# Which biaxial strain in the (0001) plane gives HfVCN (R3m) the mean nearest-neighbour distance we want

The question here is at which biaxial strain in the (0001) plane the mean nearest-neighbour distance of HfVCN (R3m) reaches 2.1303 Å, within 0.0008 Å. We answer it with WC calculations in SIESTA. Runs can only be done at the following settings: -1.5, -1, -0.5 and 0 %.

We start at 0 % and get 2.1470 Å. We know that stretching a crystal usually moves its atoms apart. With the current value too high, that points toward -1 %, which comes out at 2.1361 Å. Drawing a straight line through the last two results puts the target near -1.53 %. We run the closest setting, -1.5 %, and get 2.1305 Å. This is close enough to the target of 2.1303 Å, which ends the search after three runs.

All runs mentioned so far are listed below in the order they were carried out.

| strain (%) | mean nearest-neighbour distance (Å) |
|---|---|
| 0 | 2.1470 |
| -1 | 2.1361 |
| -1.5 | 2.1305 |